# Number of layers needed for a given band gap in SnSe (Pnma)

Question: at which number of layers does the band gap of SnSe (Pnma) reach 0.63 eV, within 0.01 eV? Calculations with LDA in GPAW answer it. Before these calculations, each structure was relaxed with rev-vdW-DF2. Runs are possible only at the following settings: 1, 2, 3 and 4 layers.

At 1 layer the first run gives 0.87 eV. An extreme setting was tried first, and its value is too high. The search therefore moves to the remaining side, starting with 2 layers, which yields 0.75 eV. The change was in the right direction but too small, so the next run is further on, at 3 layers. It gives 0.68 eV. Right direction, too short a step. Going further, to 4 layers, gives 0.62 eV. The target 0.63 eV is met within the tolerance, and the search ends.